At which number of layers does the electron affinity of GaSe (P6_3/mmc) reach 3.39 eV, within 0.02 eV? Calculations with PBE0@PBE in GPAW 26.7.0 answer this. The geometries come from an earlier PBE+D3(BJ) relaxation. We can run at 1, 2, 3 and 4 layers and at no other setting.

A first calculation at 2 layers yields 3.26 eV. This falls short of the target, but a single run cannot show the direction. At 3 layers, the second run yields 3.35 eV. Still short of the target after the last step, we go further to 4 layers, which yields 3.39 eV. That is within tolerance, so no further run is needed. The search took three runs.